Among 14 films with (100) faces, we search for one with an ionisation energy of 6.027 eV, within 0.100 eV. Candidates are calculated one at a time with LDA in SIESTA 5.4.2. Each candidate's band gap, as obtained in earlier calculations, is given in the table.

```
candidate       crystal structure             film  band gap (eV)
Sc5InN6(100)                 C2/m            6.8 Å          0.672
SiSn(100)                    Pmma  4.1 Å, H-capped          1.811
GeO2(100)                  rutile            4.5 Å          2.340
B3PN2(100)                   Imm2            5.5 Å          1.532
MgF2(100)                  rutile           13.9 Å          6.394
ZnSiO3(100)                  C2/m           11.8 Å          1.743
TiO2(100)                    Pbcn            9.2 Å          2.411
ZrHfO4(100)                  Pmmn            3.5 Å          3.563
Ca2SnO4(100)                 Pbam            8.6 Å          1.747
Cd2SeS(100)                Pmn2_1            6.3 Å          2.052
Sr2TiSnO6(100)               I4/m            8.3 Å          2.396
ZrO2(100)                P4_2/nmc            8.9 Å          3.091
Ga2O3(100)                   C2/m           11.9 Å          2.267
Cd2TeSe(100)               Pmn2_1            8.9 Å          1.493
```

Earlier results for films with (100) faces show that those with a larger band gap mostly have a higher ionisation energy, which guides the choice. The ionisation energy of Ga2O3(100), the first candidate, comes out as 7.360 eV. This is too high, so a crystal with a smaller band gap is next: Cd2TeSe(100), at 1.493 eV. It gives 5.708 eV. Linear estimation from the last two results suggests a band gap near 1.642 eV. Among the remaining crystals, ZnSiO3(100) with 1.743 eV is closest and gives 6.797 eV. The result is too high. Next is B3PN2(100), whose band gap is smaller (1.532 eV), giving 6.058 eV. With the target of 6.027 eV met within tolerance, this crystal ends the search. In total, four runs were made.